We look for the pressure at which Ag3Au3Sn2 (Pmm2) has a lattice parameter b of 9.2651 Å (to within 0.0100 Å), using PBEsol in VASP. Runs can be performed at 0, 2.5, 5 and 10 GPa, but not at any intermediate setting.

At 0 GPa, the first result is 9.3823 Å. The value we have is too high, and pressure usually shortens the lattice parameters. This places the next run at 5 GPa, which returns 9.2671 Å. This lies within the tolerance, which completes the search.